A crystal of the required Young's modulus among crystals that contain bromine

The target was a Young's modulus of 21.48 GPa, with a tolerance of 1.00 GPa, and the candidates were 11 crystals that contain bromine. Each run used r2SCAN in VASP and covered a single candidate.

Before the search, we gathered the formation energy of each candidate from earlier calculations:

| candidate | structure | formation energy (eV/atom) |
|---|---|---|
| Mg4AsBr3Cl2 | P-62m | -1.545 |
| TlPbBr3 | cubic perovskite | -1.044 |
| Mg4AsBr5 | P-62m | -1.446 |
| Mg4AsBrCl4 | Amm2 | -1.631 |
| Ca3AsBr3 | Pm-3m | -2.127 |
| Li4IBr3 | Pm-3m | -1.738 |
| KBr | rock salt | -2.080 |
| Sr2CaAsBr3 | P4/mmm | -2.154 |
| Cu2HgBr4 | I-42m | -0.539 |
| CsSnBr3 | cubic perovskite | -1.473 |
| Mg4AsBr4Cl | P-6 | -1.495 |

For crystals that contain bromine, earlier results indicated that a higher formation energy mostly went with a lower Young's modulus. We used this to choose among the candidates. A first run was made for Mg4AsBr4Cl, giving 29.89 GPa. The last value exceeded the target, so TlPbBr3, with its higher formation energy of -1.044 eV/atom, was calculated next, giving 20.88 GPa. This crystal fell within the tolerance, so the search was complete after two runs.